Calculations with HSE06@PBE in GPAW are used to find the biaxial strain in its plane at which the minimum direct gap of Ga5InTe5Se (single layer) comes to 1.830 eV, within 0.008 eV. The structures used here had been relaxed beforehand with PBE. Runs are possible at 0, +0.75, +1.5 and +2.25 % and at no other settings.

A first run was made at 0 %, giving 1.917 eV. The first run used an extreme setting and gave too high a value. The search can therefore proceed in one direction only, and +1.5 % is selected next. The result is 1.845 eV. The next run was made further along, at +2.25 %, because the last step had not gone far enough. It gave 1.807 eV. Neither +1.5 % nor +2.25 % gives a result within the tolerance, although the target of 1.830 eV lies between their results and no setting exists between them. The setting +1.5 % comes closest, with 1.845 eV. A linear estimate puts the target at about +1.80 %.

All runs described above are listed below in the order in which they were carried out.

```
strain (%)  minimum direct gap (eV)
0                             1.917
1.5                           1.845
2.25                          1.807
```